## Thickness of a hydrogen-capped film with (10-10) faces as a control parameter for the electron affinity of Si (P6_3/mmc)

This section determines the thickness of a hydrogen-capped film with (10-10) faces at which the electron affinity of Si (P6_3/mmc) equals 3.692 eV to within 0.010 eV, using PBEsol calculations in GPAW. Calculations can be carried out only at 6.6, 10, 13.3 and 16.6 Å.

At 10 Å, the first calculation yields 3.820 eV.
The value exceeds the target. Since one run does not indicate the direction of change, a second calculation is made at 6.6 Å. It gives 3.689 eV.
With this result inside the tolerance, the search ends.